**Finding the right biaxial strain in the (001) plane for a chosen strain normal to the plane in Pb3Te2S (I4/mmm)**

The goal is a strain normal to the plane of -0.294 % for Pb3Te2S (I4/mmm), give or take 0.030 %. The question is what biaxial strain in the (001) plane gets there. We use PBE calculations in VASP to find out. Runs were possible at a fixed set of settings only. These were -1.6, -0.8, +0.8 and +1.6 %.

At -0.8 %, the calculation gives 0.151 %. The current value is too high. Here the physics helps, since a crystal that is stretched in a plane usually gets thinner across it. The next setting is therefore +1.6 %. It gives -0.285 %. This is close enough to the target of -0.294 %. The search stops after two runs.